### Selection of a crystal from crystals of space group Pm-3m by its density

Which of 12 crystals of space group Pm-3m has a density of 4.53 g/cm³, within 0.50 g/cm³? This was determined by calculating the density of one candidate at a time in the unnamed plane-wave code with r2SCAN. Already known for each candidate is the mean atomic mass, as listed here:

| candidate | mean atomic mass (u) |
|---|---|
| La3PbC | 127 |
| CaSn3Se4 | 89 |
| P | 31 |
| K | 39 |
| Br | 80 |
| LaB6 | 29 |
| Se | 79 |
| ZnCd3Ni | 92 |
| Ta4C3 | 109 |
| W | 184 |
| B6As | 20 |
| Rb | 85 |

Previous results on crystals of space group Pm-3m were used as a guide. For these, a higher mean atomic mass has mostly been accompanied by a higher density.

For ZnCd3Ni, taken as the first candidate, 6.52 g/cm³ is obtained.

Too high a value is obtained, so the search moves to a lower mean atomic mass. Br, at 80 u, gives 4.55 g/cm³.

This is therefore the crystal that was being looked for, with the target of 4.53 g/cm³ met within tolerance.